The target is a minimum optical phonon frequency of 116 cm⁻¹ ± 3 cm⁻¹. Among 11 crystals that contain tin, candidates are calculated one by one using PBEsol (unnamed code). The bulk modulus of the candidates, known from previous calculations, is listed below.

| candidate | bulk modulus (GPa) |
|---|---|
| NiPd2Sn (P4/mmm) | 181 |
| CoRu2Sn (Heusler) | 218 |
| Zn2SnS3 (P-3m1) | 82 |
| InAu6Sn (Fm-3m) | 134 |
| Ge2SnN4 (Cc) | 137 |
| Cu2AgSn (Amm2) | 116 |
| PdSnS (Pca2_1) | 112 |
| ThSn3 (Cu3Au type) | 79 |
| MgAuSn (P6_3mc) | 66 |
| NiAuPdSn (P3m1) | 124 |
| NiCuSn (P3m1) | 111 |

The selection is guided by earlier results for crystals that contain tin: in these, bulk modulus and minimum optical phonon frequency mostly increase together.

For ThSn3, the first candidate, the calculated minimum optical phonon frequency is 79 cm⁻¹. The value falls short of the target. Cu2AgSn, whose bulk modulus is higher at 116 GPa, is calculated next. It gives 50 cm⁻¹. Contrary to the rule, the result for Cu2AgSn is further from the target. Bulk modulus therefore does not fully control the result. Since the value is too low, the next choice is NiPd2Sn, with a higher bulk modulus of 181 GPa. The result is 115 cm⁻¹. With this result, the crystal matching the target of 116 cm⁻¹ is found.